Among 10 crystals that contain oxygen, we looked for a density of 8.758 g/cm³, within 0.200 g/cm³. The density was computed with PBE in SIESTA 5.4.2 for one candidate at a time. For each candidate, the table gives the known mean atomic mass.

\begin{tabular}{lrr}
\hline
candidate & structure & mean atomic mass (u) \\
\hline
VPbCO & P3m1 & 72 \\
Li3PO4 & Pmn2\_1 & 14 \\
LiAgCO3 & Pm & 29 \\
Mg3ScGaO6 & R3m & 26 \\
W3O8 & Cmmm & 62 \\
GaCd2AgO4 & P2/m & 58 \\
Hf2TiO6 & C222 & 56 \\
ZnCdSnO3 & Pmm2 & 57 \\
Li2AlInW4O16 & C2 & 48 \\
NaMgVO4 & Cmcm & 23 \\
\hline
\end{tabular}

The choice of candidates followed a trend from earlier results for crystals that contain oxygen. In these, the mean atomic mass and the density mostly rise together. The first candidate is Li2AlInW4O16. Its density is 7.008 g/cm³. The value is too low. The next candidate, W3O8, has a higher mean atomic mass of 62 u and gives 8.732 g/cm³. This crystal meets the target of 8.758 g/cm³, and the search ends.